# The surface energy of IrRuSiGe (P4mm) as a function of thickness of a film with (110) faces

Using r2SCAN in the unnamed code, I searched for the thickness of a film with (110) faces that brings the surface energy of IrRuSiGe (P4mm) to 1.335 J/m², within 0.020 J/m². Runs can be done at 4.1, 6.2, 8.2 and 10.3 Å and at no other setting.

The first run, at 4.1 Å, gave 1.509 J/m². My first run used a setting at one end of the available range, and its value was already too high. That left only the settings on one side, so I ran 8.2 Å next, which gave 1.258 J/m². Since the target falls between the runs at 4.1 Å and 8.2 Å, I chose 6.2 Å, between the two. It gave 1.335 J/m². Since this lies within the tolerance, no further runs were needed. The search took three runs in total.

The table below lists every run described above, in the order in which I made them.

\begin{tabular}{lr}
\hline
thickness (Å) & surface energy (J/m²) \\
\hline
4.1 & 1.509 \\
8.2 & 1.258 \\
6.2 & 1.335 \\
\hline
\end{tabular}